Determination of the biaxial strain in the (001) plane required for a target density in GaCuSiO4 (Cc)

Calculations at the r2SCAN level with the unnamed plane-wave code were used to find the biaxial strain in the (001) plane for which the density of GaCuSiO4 (Cc) equals 4.769 g/cm³ to within 0.006 g/cm³. No runs are possible at settings other than -1, -0.5, 0, +0.5 and +1 %.

At +1 %, a value of 4.685 g/cm³ was obtained. The value obtained so far was too low. Since stretching a crystal usually lowers its density, the search moved to +0.5 %, which gave 4.717 g/cm³. The target is reached at about -0.31 % according to a straight line through the last two results. At -0.5 %, the closest available setting, 4.781 g/cm³ was found. The target lies between the results at -0.5 % and +0.5 %, so 0 % was chosen next. It gave 4.749 g/cm³. No setting was found that meets the tolerance. The results for -0.5 % and 0 %, two neighbouring settings, lie on either side of 4.769 g/cm³. With 4.781 g/cm³, -0.5 % comes closest. Interpolating linearly between the two results gives an estimate of about -0.31 %.